# Finding the share of Se replaced by S that gives GeSe2 (I-42d) a chosen lattice parameter a

Using PBEsol in VASP 6.6.1, we look for the share of Se replaced by S that brings the lattice parameter a of GeSe2 (I-42d) to 5.6499 Å, within 0.0100 Å. The runs are restricted to 0, 25, 75 and 100 %. No other settings can be used.

A first calculation at 100 % yields 5.5759 Å. The first run used the setting at one end of the range, and its value came out too low. That leaves only the settings on one side, so 75 % is tried next. It gives 5.6442 Å. This meets the target of 5.6499 Å within the tolerance, so no further runs are needed.